The task is to set the pressure so that the mean nearest-neighbour distance of GeTe (R3m) is 2.819 Å, give or take 0.002 Å. We use PBEsol calculations in VASP. The runs are limited to 0, 1.5, 3 and 6 GPa.

At 0 GPa, the first run gives 2.829 Å. It is known that pressure usually brings the atoms closer together. The current value is too high, so the next setting was 3 GPa. This run gave 2.812 Å. We draw a straight line through the last two results. It meets the target at about 1.8 GPa. So we run at 1.5 GPa, the closest available setting, and get 2.820 Å. This is within the tolerance, and the search is finished.